Which of 11 crystals of space group C2/m that contain sulfur has a mean nearest-neighbour distance of 2.39 Å, within 0.02 Å? The mean nearest-neighbour distance is calculated for one candidate at a time with PBEsol in VASP. For every candidate, the mean atomic mass is already known. It is listed in the table below.

```
candidate  mean atomic mass (u)
HfAg2PbS4                 91.21
Li2VCoS4                  31.50
Ag2SnPbS4                 83.74
In2S3                     65.16
Zr2TiSnS8                 50.46
Mg5SeS4                   32.87
HfTi3S8                   48.21
La2TeSO2                  78.25
Sn4Te2SeS                105.13
ZrTi3S2O6                 32.91
Ge4Te2SeS                 82.09
```

The choice is guided by earlier results for crystals of space group C2/m that contain sulfur. In these, the crystals with a higher mean atomic mass mostly also have a larger mean nearest-neighbour distance.

1. Starting with ZrTi3S2O6, we obtain 2.02 Å.
2. The result is below the target. The next choice is a crystal with a higher mean atomic mass: In2S3, at 65.16 u. It gives 2.48 Å.
3. Linear estimate from the last two results: mean atomic mass about 58.85 u. The nearest remaining candidate, Zr2TiSnS8 at 50.46 u, gives 2.49 Å.
4. Zr2TiSnS8 gives a result further from the target, although the rule of thumb suggested otherwise. Other factors besides the mean atomic mass play a role. The search continues. To lower the result, we choose a lower mean atomic mass. The candidate HfTi3S8 (48.21 u) gives 2.38 Å.

This matches the target of 2.39 Å within the tolerance, so this crystal is the one we are looking for.